### Screening crystals of space group P6_222 for a target minimum direct gap

Here we look for a crystal among 12 crystals of space group P6_222 with a minimum direct gap of 3.6 eV, within 0.2 eV, calculating the minimum direct gap with PBEsol in VASP 6.6.1 candidate by candidate. The table below lists the mean nearest-neighbour distance of each candidate, taken from earlier calculations.

\begin{tabular}{lr}
\hline
candidate & mean nearest-neighbour distance (Å) \\
\hline
CaSeO4 & 1.7807 \\
CaTeO4 & 1.9189 \\
MoSn2 & 2.8824 \\
CO2 & 1.3889 \\
GeS2 & 2.2384 \\
ZnF2 & 1.9000 \\
CdF2 & 2.1155 \\
YPO4 & 1.6670 \\
ZnS & 2.3558 \\
SnS2 & 2.4121 \\
BeF2 & 1.5505 \\
SiS2 & 2.1428 \\
\hline
\end{tabular}

For crystals of space group P6_222, earlier results point to a simple pattern: the mean nearest-neighbour distance and the minimum direct gap tend to move in opposite directions. A larger mean nearest-neighbour distance mostly means a smaller minimum direct gap, and the choice follows from that.

A first calculation for MoSn2 yields a minimum direct gap of 0.3 eV. That is below the target. Next comes ZnS, with a smaller mean nearest-neighbour distance of 2.3558 Å, and it gives 1.7 eV. The last two results, joined by a straight line, suggest a mean nearest-neighbour distance of about 1.6411 Å. Next is therefore YPO4, at 1.6670 Å, the nearest remaining candidate, giving 5.5 eV. Drawing a straight line through the two latest results, the target should lie near a mean nearest-neighbour distance of 2.0114 Å. The closest remaining candidate is CaTeO4 (1.9189 Å), which yields 2.4 eV. From a straight line through the last two points, the target corresponds to a mean nearest-neighbour distance of roughly 1.8214 Å. Among the remaining crystals, CaSeO4 with 1.7807 Å comes closest. It gives 3.7 eV. This is the crystal that was being looked for, so the search ends here.